Which of the crystals that contain silicon has the wanted elastic constant C44

Find which of 10 crystals that contain silicon has an elastic constant C44 within 3.0 GPa of 27.0 GPa. Each candidate is calculated in turn, using SevenNet-l3i5 in SevenNet 0.13.0.

For reference, earlier calculations provide the volume per atom of every candidate:

\begin{tabular}{lrr}
\hline
candidate & structure & volume per atom (Å³) \\
\hline
Ti5AlSiC3 & R3m & 12.901 \\
VCoSi & half-Heusler & 13.473 \\
VNiSi & half-Heusler & 13.671 \\
La2MgSiO6 & R-3 & 11.375 \\
Cu2HgSiO4 & P-3m1 & 12.513 \\
Si7PbC8 & P3m1 & 11.351 \\
GaFe2Ag4Si & R-3m & 16.317 \\
NiRuSi & half-Heusler & 13.658 \\
PdPt2Si3 & P4mm & 14.789 \\
Ni2RuSi6 & I4/mmm & 13.917 \\
\hline
\end{tabular}

Among crystals that contain silicon, a larger volume per atom has mostly gone with a lower elastic constant C44 in earlier results, and we use this to choose. Candidate 1 is VNiSi, with an elastic constant C44 of 59.4 GPa. Since the value exceeds the target, we choose a larger volume per atom: GaFe2Ag4Si (16.317 Å³), which gives 6.3 GPa. A linear estimate from the last two results gives a volume per atom of roughly 15.286 Å³. The closest remaining candidate is PdPt2Si3, at 14.789 Å³, which gives 40.0 GPa. Conclusion: the search, which took three runs, did not turn up a suitable crystal. By the guiding rule and the values obtained, the volume per atom ought to lie between 14.789 Å³ and 16.317 Å³. No untried candidate is in that range. The result nearest to it came from PdPt2Si3, at 40.0 GPa.